Among 9 crystals that contain silicon, one was sought whose Debye temperature came to 193 K, to within 6 K. The candidates were calculated one by one with MACE-MPA-0, using MACE.

Before the search, the mean atomic mass of every candidate was available. These values are listed in the table that follows.

```
candidate	structure	mean atomic mass (u)
Zr3MoSi2	Fmm2	71
Ba2SiGe	Amm2	94
Si8Ge3C5	I-4m2	31
Zr2HfTa5Si4	Cmm2	115
Zr3Ta3Mo2Si4	Amm2	93
Si10GeC	Cm	30
ScSiO	R-3m	30
V2Mo2Si5Ge3	Amm2	54
Co5NiSi3	Amm2	49
```

In choosing among the candidates, use was made of earlier results for crystals that contain silicon: those with a higher mean atomic mass had mostly shown a lower Debye temperature.

The first crystal calculated was Zr3MoSi2. Its Debye temperature came out at 432 K.

Since the result was too high, the search moved to Ba2SiGe, a crystal with a higher mean atomic mass of 94 u. Its value was 191 K.

This result met the target of 193 K within the tolerance, so the crystal sought had been identified after two runs.